A screen of silver-doped crystals for a given substitution energy

The question here is which of the 13 silver-doped crystals comes to a substitution energy of 2.3 eV, to within 0.3 eV. Calculations are done one candidate at a time, with r2SCAN in the unnamed code.

Earlier calculations give the following values of distance to the site's neighbours for the candidates:

```
candidate     crystal structure                      defect  mean distance to neighbours (Å)
Cd3Hg3Te4Se2                 Cm  Ag-doped, cell of 24 atoms                            2.741
CdS                    wurtzite  Ag-doped, cell of 36 atoms                            2.524
AlPt3                    P4/mbm  Ag-doped, cell of 32 atoms                            2.841
SnO2                       Pbcn  Ag-doped, cell of 24 atoms                            2.087
Sc4C3                     I-43d  Ag-doped, cell of 28 atoms                            2.277
ZnCdSi2As4                  I-4  Ag-doped, cell of 40 atoms                            2.541
Mg4Pd3                      R-3  Ag-doped, cell of 28 atoms                            2.988
MnAl2FeRh4               P4/mmm  Ag-doped, cell of 32 atoms                            2.653
MgPd2Pt5                 I4/mmm  Ag-doped, cell of 32 atoms                            2.808
CaAl8Au4Si                 P4mm  Ag-doped, cell of 28 atoms                            2.600
Y3Pt4                       R-3  Ag-doped, cell of 28 atoms                            2.925
GaPt5P                   P4/mmm  Ag-doped, cell of 28 atoms                            2.841
Al2O3                      R-3c  Ag-doped, cell of 70 atoms                            2.103
```

Among silver-doped crystals, a larger distance to the site's neighbours has mostly gone with a lower substitution energy in earlier results. The search used this as a guide. A first calculation for Ag-doped Cd3Hg3Te4Se2 returns 0.5 eV. To bring the value up, a candidate with a smaller distance to the site's neighbours is needed. Ag-doped ZnCdSi2As4, whose distance to the site's neighbours is 2.541 Å, gives 1.3 eV. On a linear estimate the target corresponds to a distance to the site's neighbours of about 2.291 Å. Among those left, Ag-doped Sc4C3 lies closest with 2.277 Å. Its result is 4.2 eV. Taking the last two results as points on a straight line places the target at a distance to the site's neighbours near 2.450 Å. With 2.524 Å, Ag-doped CdS is the nearest remaining candidate. It gives 2.4 eV. The search ends with this crystal, whose result is within the tolerance.